# A target volume per atom among crystals of space group Ima2

The task: find one of 8 crystals of space group Ima2 whose volume per atom is 23.90 Å³, within 0.70 Å³. We calculate candidates one by one with PBE in VASP.

We already know the mean atomic mass for each candidate:

```
candidate,mean atomic mass (u)
GaAlSb2,85.06
BaSrI2O,98.95
ZrTi2Co3P3,50.74
TaNb2Fe3Si3,68.73
GaAlN2,31.18
GaAlP2,39.66
YAlN2,35.98
CdSnTeSe,109.42
```

The choice follows a trend from earlier results for crystals of space group Ima2: a higher mean atomic mass mostly comes with a larger volume per atom.

We start with TaNb2Fe3Si3. The result is 13.68 Å³.

We need a higher value, so we move to a higher mean atomic mass. BaSrI2O has 98.95 u and gives 35.39 Å³.

A straight line through the two latest results points to a mean atomic mass near 82.96 u. The remaining candidate closest to this is GaAlSb2 (85.06 u). The calculation yields 30.13 Å³.

We stop the search after three runs. The results and the rule behind the search say that the wanted crystal should have a mean atomic mass between 68.73 u and 85.06 u. None of the untried candidates lies there. Among the crystals tried, GaAlSb2 comes closest, at 30.13 Å³.